For MoTe2 (P6_3/mmc), we want a band gap of 0.812 eV (within 0.020 eV) and ask which number of layers gives it. Calculations with PBE+D2 in Quantum ESPRESSO were used to find out. The geometries were relaxed first, using rev-vdW-DF2, and then kept fixed for these calculations. Our choice was restricted to the settings we could actually run, which were 1, 2, 3 and 4 layers.

The run at 2 layers comes out at 0.929 eV. This is higher than we want, and we need a second point to see which way to go. At 4 layers we get 0.740 eV. Since the results at 2 layers and 4 layers are on either side of the target, the next run is at 3 layers, in between. It gives 0.808 eV. That is within the tolerance, so the search stops here.